Using VASP 6.6.1 and PBEsol, we look for the strain along [001] under uniaxial stress at which the calculated minimum optical phonon frequency of BeSiN2 (I-42d) equals 437.4 cm⁻¹, allowing a deviation of 0.4 cm⁻¹. For this task, the runs have been set up at -1.6, -0.8, 0, +0.8 and +1.6 % and at no other settings.

At 0 %, where we start, the calculation gives 433.4 cm⁻¹.

That is below the target, but one point is not enough to know in which direction to move. A second run at −0.8 % gives 435.4 cm⁻¹.

If we draw a straight line through the two most recent results, it meets the target near −1.60 %. We therefore run at −1.6 %, the closest setting we can use, and get 437.4 cm⁻¹.

This result is within the tolerance, which completes the search.

Here are all the runs from this section, listed in the order they were carried out.

| strain (%) | min. optical phonon at Γ (cm⁻¹) |
|---|---|
| 0 | 433.4 |
| −0.8 | 435.4 |
| −1.6 | 437.4 |